It is asked at which biaxial strain in the (001) plane the density of Cu3Au (Cu3Au type) reaches 12.138 g/cm³, within 0.010 g/cm³. The question is answered by calculations with PET-OMat-S in UPET. The settings open to calculation are restricted to -1.6, -0.8, 0, +0.8 and +1.6 %.

A value of 12.024 g/cm³ results from the first run, at 0 %.

The value obtained so far is too low. Since stretching a crystal usually lowers its density, the next run is made at -0.8 %, which gives 12.081 g/cm³.

A straight line drawn through the last two points meets the target at about -1.60 %. The next run is carried out at the nearest available setting, -1.6 %, with the result 12.143 g/cm³.

The tolerance is thereby met, and no further runs are needed.